The task is to find, among 11 crystals of space group P3m1 that contain carbon, one with a shear modulus of 59 GPa within 5 GPa. Candidates are calculated one after another using PBEsol in the unnamed code.

For each candidate the formation energy is known from earlier work, and the values are shown below.

```
candidate  formation energy (eV/atom)
Ge3Pb2C                          0.60
NbVBC                           -0.57
TaMoCS                          -0.48
HfMoPC                          -0.54
Nb2W2CN3                        -0.76
Si2Ge2SnC                        0.27
HfTiPC                          -0.90
MoSi2C3                          0.11
VMo7C4                          -0.20
HfTa2CN2                        -1.16
VMoC                            -0.38
```

In earlier results for crystals of space group P3m1 that contain carbon, crystals with a higher formation energy have usually had a lower shear modulus. The search makes use of this trend.

Our first candidate, NbVBC, gives 159 GPa.

To bring the value down, we pick a crystal with a higher formation energy: MoSi2C3, at 0.11 eV/atom. This gives 125 GPa.

Too high. A higher formation energy should help, so Ge3Pb2C is next, with a formation energy of 0.60 eV/atom. It gives 25 GPa.

The last two results, joined by a straight line, point to a formation energy near 0.43 eV/atom. We therefore try Si2Ge2SnC (0.27 eV/atom), the nearest remaining candidate, and obtain 58 GPa.

As this falls within the tolerance, the search ends with this crystal, after four runs in total.